**Finding among crystals of space group R-3m that contain nitrogen a crystal with a given density of states near the Fermi level**

Which of 15 crystals of space group R-3m that contain nitrogen has a density of states near the Fermi level of 0.17 states/eV per atom, within 0.02 states/eV per atom? The density of states near the Fermi level is calculated for one candidate at a time with PBEsol in VASP.

Before the search begins, the mean nearest-neighbour distance of each candidate is taken from earlier calculations and listed in the table that follows.

| candidate | mean nearest-neighbour distance (Å) |
|---|---|
| Ti4C3N | 2.122 |
| Nb5CN4 | 2.184 |
| Hf3Mo2N5 | 2.199 |
| Mn2NF | 1.906 |
| Zr2Hf2CN3 | 2.270 |
| BaZrN2 | 2.397 |
| TiWN2 | 2.112 |
| TiMoN2 | 2.103 |
| HfV3N4 | 2.081 |
| HfVN2 | 2.134 |
| Zr2Ti3N5 | 2.156 |
| TiCrN2 | 2.060 |
| Hf2V3N5 | 2.115 |
| RuMoN2 | 2.127 |
| Zr3Nb2N5 | 2.231 |

Earlier results for crystals of space group R-3m that contain nitrogen show that those with a larger mean nearest-neighbour distance mostly have a lower density of states near the Fermi level. The next candidate is chosen with this in mind.

The first crystal to be calculated is TiWN2, and the result is 0.52 states/eV per atom.

Since the value is too high, a candidate with a larger mean nearest-neighbour distance is chosen next. This is Zr2Hf2CN3, whose mean nearest-neighbour distance is 2.270 Å, and its result is 0.29 states/eV per atom.

From the last two points, a straight line predicts a mean nearest-neighbour distance of roughly 2.352 Å. The nearest remaining crystal is BaZrN2, with 2.397 Å. It yields 0.18 states/eV per atom.

This value matches 0.17 states/eV per atom within the tolerance, so this crystal is the one that was looked for.